To find the pressure at which Al2InP3 (P3m1) has a volume per atom of 22.5 Å³ (within 0.1 Å³), I ran GFN1-xTB calculations in tblite 0.8.0. We can run the calculations at 0, 2, 4, 6 and 8 GPa and at no other setting.

At 0 GPa, the first calculation gives 23.1 Å³.

So far the value is too high. The next setting follows from the fact that pressure lowers the volume per atom, which points to 4 GPa. Its result is 21.9 Å³.

Linearly, the last two runs point to about 2.0 GPa. The nearest setting is 2 GPa, and the calculation there gives 22.5 Å³.

The value is acceptably close to 22.5 Å³, so no further runs are needed.